The search covers 9 crystals that contain barium and stops at one whose formation energy is -2.043 eV/atom, within 0.060 eV/atom. Calculations use PBE in CP2K, one candidate per run. For all candidates, the mean atomic mass is known beforehand:

```
candidate	mean atomic mass (u)
BaCd (CsCl type)	125
BaSrHf2O6 (Cmmm)	68
BaNaGaF6 (P312)	38
BaPbO2 (P4/mmm)	94
Ba2HfS4 (I4/mmm)	83
BaZrAl2O6 (P4/mmm)	38
Ba5Sr3Zn4S12 (Pm)	66
Ba2WTeO8 (I-4)	60
Ba3HfTi2O9 (P4mm)	55
```

The choice of candidate follows a trend from earlier results for crystals that contain barium: where the mean atomic mass is higher, the formation energy is mostly higher as well. First calculated is BaSrHf2O6. Its formation energy comes out as -3.416 eV/atom. The result lies below the target. Next is BaPbO2, whose mean atomic mass of 94 u is higher, and the calculation gives -1.740 eV/atom. Linear estimate from the last two results: a mean atomic mass of about 89 u. Nearest candidate left: Ba2HfS4, with 83 u, giving -2.019 eV/atom. The result is close enough to the target, and the search stops at this crystal.